## Searching among crystals of space group I4/mmm for a chosen formation energy

We search 11 crystals of space group I4/mmm for one with a formation energy of -1.475 eV/atom, give or take 0.080 eV/atom, running r2SCAN+D3(BJ) in VASP for one candidate at a time. For guidance we list the known mean atomic mass of each candidate:

\begin{tabular}{lr}
\hline
candidate & mean atomic mass (u) \\
\hline
Na2La2SbCl5 & 62.3 \\
HgCl & 118.0 \\
Hf2Te2C & 124.8 \\
Mg3Cu2Cl2O4 & 30.4 \\
Na2La2NCl5 & 51.5 \\
Na2La2AsCl5 & 57.6 \\
HgI & 163.7 \\
Si2Sn & 58.3 \\
PdBi2 & 174.8 \\
LiCl & 21.2 \\
Hf2CO2 & 80.2 \\
\hline
\end{tabular}

Earlier results for crystals of space group I4/mmm show that those with a higher mean atomic mass mostly have a higher formation energy. This guides the choice of candidates.

Na2La2AsCl5 goes first, with a formation energy of -2.124 eV/atom. That is too low, so we move to a crystal with a higher mean atomic mass: Hf2CO2, at 80.2 u. It gives -1.451 eV/atom. That matches -1.475 eV/atom, and the search ends with this crystal after two runs.